**Finding the pressure that gives W4MoN5 (Cm) a chosen volume per atom**

This search uses r2SCAN in VASP to find the pressure at which W4MoN5 (Cm) reaches a volume per atom of 10.134 Å³ within 0.010 Å³. The calculations can only be run at the following settings: 0, 4, 8 and 12 GPa.

We begin at 0 GPa and obtain 10.240 Å³.

The result so far is too high. Since pressure lowers the volume per atom, the next setting should lie on the side that corrects this, so we ran 4 GPa, which gave 10.136 Å³. That is close enough to the target of 10.134 Å³, and no further runs were needed. In total the search took two runs.